Searching crystals of space group I-4 for a chosen width of the top valence band

Candidates are calculated one after another until one has a width of the top valence band of 0.87 eV, within 0.02 eV. The pool holds 8 crystals of space group I-4. The method is PBEsol in the unnamed plane-wave code.

The candidates and their known mean atomic masses are listed below.

| candidate | mean atomic mass (u) |
|---|---|
| Al2CdS4 | 42.09 |
| CdGa2Se4 | 81.11 |
| BAsO4 | 24.95 |
| ZnCu2GeS4 | 49.17 |
| CdIn2Te4 | 121.78 |
| AlPO4 | 20.33 |
| In2HgTe4 | 134.38 |
| CdGa2Te4 | 108.89 |

The choice of candidate follows a rule for crystals of space group I-4. In earlier results, a higher mean atomic mass mostly came with a larger width of the top valence band.

Candidate one is Al2CdS4. The calculated value is 0.46 eV. The target is higher. Hence CdGa2Te4 is tried, whose mean atomic mass is higher at 108.89 u. Its value is 1.05 eV. The linear estimate from the last two results is a mean atomic mass of roughly 88.51 u. CdGa2Se4, with 81.11 u, is the closest of those left, and its result is 0.88 eV. This is the crystal sought. The search stops after three runs.